Calculations with LDA in SIESTA are used to find the pressure at which the effective hole mass of Ga2CdS4 (I-4) equals 0.426 mₑ within 0.005 mₑ. The structures used here had earlier been relaxed with PBEsol. The choice is limited to 0, 1.5, 3 and 6 GPa, since calculations are possible at these settings and at no others.

First, 0 GPa: the run gives 0.475 mₑ.

The search began at the limit of the available settings, and the result there was too high. With only one direction left open, the next run took 1.5 GPa and returned 0.428 mₑ.

Since the result is within the tolerance, the search ends.